Search for a specified density of states near the Fermi level in crystals that contain gallium

Using MS2 in VASP, we calculate the density of states near the Fermi level of 8 crystals that contain gallium one by one until a value of 0.25 states/eV per atom, within 0.01 states/eV per atom, is found. The calculations start from structures previously relaxed with PBE. The candidates and their known mean atomic mass are as follows.

\begin{tabular}{lrr}
\hline
candidate & structure & mean atomic mass (u) \\
\hline
Sc2AlGaSb4 & P4/mmm & 84 \\
GaInBi2 & P4/mmm & 151 \\
MnGaNiSn & F-43m & 76 \\
Sc2AlGaP4 & P4/mmm & 39 \\
Sc2AlGaAs4 & P4/mmm & 61 \\
NbV2Ga & Ama2 & 66 \\
Ga2In2SbN3 & Pm & 67 \\
GaHg & P2\_13 & 135 \\
\hline
\end{tabular}

Earlier results for crystals that contain gallium link a higher mean atomic mass to a higher density of states near the Fermi level in most cases, and the candidates are chosen accordingly.

The calculation begins with GaHg and yields 0.44 states/eV per atom. To lower the result, we select Sc2AlGaSb4, with a lower mean atomic mass of 84 u. Its value is 0.49 states/eV per atom. The result for Sc2AlGaSb4 moved away from the target, against the rule of thumb, so the mean atomic mass is not the only factor. The search continues. To lower the result, we select Sc2AlGaAs4, with a lower mean atomic mass of 61 u. Its value is 0.32 states/eV per atom. Drawing a straight line through the last two points gives a mean atomic mass of about 52 u for the target. Sc2AlGaP4, with 39 u, is the nearest of those left and gives 0.25 states/eV per atom. With a result matching 0.25 states/eV per atom, this crystal is the one sought, identified after four runs.